This memo tracks a search: for Sr3HfTiO7 (I4mm), what biaxial strain in the (001) plane brings the volume per atom to 14.351 Å³ within 0.050 Å³? Each run uses r2SCAN in VASP. For this study, runs are limited to -2.4, -1.2, 0, +1.2 and +2.4 %, with nothing in between.

Our first run is at +1.2 %. It comes out at 14.077 Å³.

So far the result is too low. We know that stretching a crystal usually gives it more volume, so that points to +2.4 % as the next setting. It gives 14.316 Å³.

Good enough: it is inside the tolerance band around 14.351 Å³, so no further runs are needed.